Screening crystals of space group I-4m2 for a target band gap

The search covers 11 crystals of space group I-4m2, with the goal of a band gap of 1.28 eV within 0.10 eV. One candidate at a time is calculated with r2SCAN+rVV10, run in VASP. Structural relaxation was carried out in advance with r2SCAN, and the values were calculated for those structures. The mean atomic mass is already known for each candidate and is listed in the following table.

\begin{tabular}{lr}
\hline
candidate & mean atomic mass (u) \\
\hline
In2GeTe4 & 116.10 \\
Cd5TeSe2S2 & 91.17 \\
ScAl2In2N5 & 39.86 \\
InSnO4 & 49.59 \\
Al2GaIn2N5 & 42.34 \\
GeSb2Te2Se2 & 104.18 \\
YAl2In2N5 & 44.25 \\
Nb2Ge2SnC & 76.97 \\
NaTlTe2 & 120.64 \\
ScTaSiGeO8 & 37.88 \\
AlGa4N5 & 37.59 \\
\hline
\end{tabular}

Previous work on crystals of space group I-4m2 indicates that a higher mean atomic mass usually accompanies a smaller band gap. This relation helps decide which candidate to try next. For AlGa4N5, the first candidate, the result is 2.55 eV. As the result exceeds the target, we turn to a crystal with a higher mean atomic mass, namely Nb2Ge2SnC (76.97 u), which yields 0.00 eV. A straight line through the last two results puts the target at a mean atomic mass of about 57.20 u. Of the crystals left, InSnO4 comes nearest (49.59 u), and it gives 0.00 eV. The value is below the target. The next candidate therefore has a lower mean atomic mass: ScTaSiGeO8, at 37.88 u, gives 4.27 eV. Joining the last two results with a straight line points to a mean atomic mass of about 46.08 u. Among those still untried, YAl2In2N5 (44.25 u) is nearest, and its result is 1.27 eV. That value is close enough to the target of 1.28 eV, so this crystal is the one sought.